This problem asks for the pressure that brings the minimum direct gap of LaNb2AgO7 (I-4m2) to 2.160 eV, within 0.040 eV. Each run is a B3LYP calculation in the unnamed plane-wave code. Before these calculations, the structures were relaxed with PBEsol. A run may be performed at each of the settings 0, 2.5, 5, 7.5 and 10 GPa, but at no other setting.

A first run is made at 5 GPa. It gives 2.334 eV. The result lies above the target, and one run alone does not indicate the direction of change. A second run at 2.5 GPa gives 2.522 eV.

A linear estimate from the last two results places the target at about 7.3 GPa. The closest setting available, 7.5 GPa, gives 2.161 eV. This is within the tolerance, and the search ends here.

The table below summarises every run described so far, arranged in the order of execution.

```
pressure (GPa)  minimum direct gap (eV)
5                                 2.334
2.5                               2.522
7.5                               2.161
```